# Pressure needed for a chosen density in TaVO5 (P2/m)

At which pressure does the density of TaVO5 (P2/m) reach 6.11 g/cm³, within 0.03 g/cm³? We answer this with MACE-MPA-0 calculations in MACE 0.3.16. The available settings are 0, 2.5, 5 and 10 GPa. No other settings can be run.

A first calculation at 0 GPa returns 5.62 g/cm³. So far the result is too low. We know that pressure raises the density. This points to 2.5 GPa, which gives 5.76 g/cm³.

From the last two runs, a straight line hits the target at roughly 8.8 GPa. At 10 GPa, the closest setting, the result is 6.13 g/cm³. That matches 6.11 g/cm³ within the tolerance, and the search is done.